# Worked solution: matching the strain normal to the plane of Ni2AsPS2 (P2_1) by choice of biaxial strain in the (001) plane

Problem: at which biaxial strain in the (001) plane does the strain normal to the plane of Ni2AsPS2 (P2_1) reach −0.538 %, within 0.100 %? I answer this with PET-OMat-S calculations in UPET. For the calculations, I am limited to -2, -1, +1 and +2 %.

A first run at +2 % yields −1.147 %. −1 % is the next setting I try, because the value is too low and a crystal that is stretched in a plane usually gets thinner across it. It yields 0.721 %. A linear estimate from the last two runs puts the target at about +1.0 %. I use the nearest setting, +1 %, and obtain −0.596 %. This is within the tolerance, so the search ends here after three runs.